Goal: a density of 7.035 g/cm³, within 0.200 g/cm³, among 9 crystals of space group Cm. Method PBEsol, program unnamed, one crystal per run. Table of candidates with mean atomic mass, known in advance:

<table>
<tr><th>candidate</th><th>mean atomic mass (u)</th></tr>
<tr><td>W4MoSi7Ge3</td><td>83</td></tr>
<tr><td>Pb4Se3S5</td><td>102</td></tr>
<tr><td>Al2InBi2As</td><td>110</td></tr>
<tr><td>ZrNbV4</td><td>65</td></tr>
<tr><td>AlIn2BSb4</td><td>94</td></tr>
<tr><td>AlGa4SbAs2P2</td><td>64</td></tr>
<tr><td>Hf2CoNi2PtSi4</td><td>84</td></tr>
<tr><td>Sr5Cr5Si6</td><td>54</td></tr>
<tr><td>Al3GaTe2S4</td><td>53</td></tr>
</table>

Earlier results for crystals of space group Cm show that a higher mean atomic mass mostly goes with a higher density. This guides the choice of candidates here.

Start with Al3GaTe2S4: 3.554 g/cm³. Below target, so higher mean atomic mass next: W4MoSi7Ge3, mean atomic mass 83 u, gives 9.992 g/cm³. From the last two results, linearly, target at mean atomic mass ≈ 69 u. ZrNbV4 comes closest with 65 u and gives 7.016 g/cm³. This is the crystal sought. Search closed.